# Screening crystals that contain molybdenum for a target volume per atom

This section searches 9 crystals that contain molybdenum for one with a volume per atom of 12.4 Å³, within 0.1 Å³, calculating one candidate at a time with r2SCAN+SOC in the unnamed plane-wave code. The following table lists the known mean atomic mass of every candidate.

| candidate | mean atomic mass (u) |
|---|---|
| TaMo3N4 (P-6m2) | 65.60 |
| VMo3N4 (P-3m1) | 49.35 |
| Nb4MoC2N3 (P-6m2) | 53.36 |
| Nb5MoN6 (P-6m2) | 53.71 |
| VMoSiGe3 (Cm) | 65.48 |
| TaWMo2N2 (P4mm) | 97.45 |
| CuMo (P4/mmm) | 79.75 |
| Mo2C (CdI2 type) | 67.97 |
| TiMo3N4 (P-3m1) | 48.97 |

Since earlier results for crystals that contain molybdenum show a larger volume per atom mostly where the mean atomic mass is higher, the candidates are chosen with this in mind.

A first calculation, for CuMo, yields a volume per atom of 13.6 Å³. With the value above the target, Mo2C is tried next for its lower mean atomic mass of 67.97 u. The result is 12.5 Å³. The target of 12.4 Å³ is met within the tolerance by this crystal, and no further candidates are needed.